The question addressed was which of 13 crystals that contain antimony would have a minimum direct gap of 1.9 eV with a tolerance of 0.1 eV. Calculations with LAK in VASP were performed on one candidate at a time.

Earlier calculations had already provided the volume per atom for each candidate, as shown below.

<table>
<tr><th>candidate</th><th>volume per atom (Å³)</th></tr>
<tr><td>IrSbSe (P2_13)</td><td>21.030</td></tr>
<tr><td>Al3Sb2As (P3m1)</td><td>28.297</td></tr>
<tr><td>TiCoSb (half-Heusler)</td><td>17.316</td></tr>
<tr><td>BaSrScSbO6 (R3)</td><td>13.803</td></tr>
<tr><td>AlInSbP (P3m1)</td><td>28.614</td></tr>
<tr><td>Al3InSbAs3 (Ima2)</td><td>26.745</td></tr>
<tr><td>PbSb2O6 (P-31m)</td><td>14.982</td></tr>
<tr><td>B2SbAs (P-4m2)</td><td>16.398</td></tr>
<tr><td>Al2SbAs (P-4m2)</td><td>27.017</td></tr>
<tr><td>Mg3Sb2 (P-3m1)</td><td>26.858</td></tr>
<tr><td>TlSbO3 (R-3)</td><td>18.650</td></tr>
<tr><td>KBeSb (P6_3/mmc)</td><td>28.427</td></tr>
<tr><td>AlSbN2 (Pmc2_1)</td><td>16.794</td></tr>
</table>

Earlier results for crystals that contain antimony showed that those with a larger volume per atom mostly had a smaller minimum direct gap, and this guided the choice of candidates.

The search began with Mg3Sb2, which gave a minimum direct gap of 1.7 eV. The value lay below the target, so the search moved to a smaller volume per atom. For IrSbSe, with 21.030 Å³, the calculation gave 1.8 eV. This crystal matched the target of 1.9 eV, and the search ended after two runs.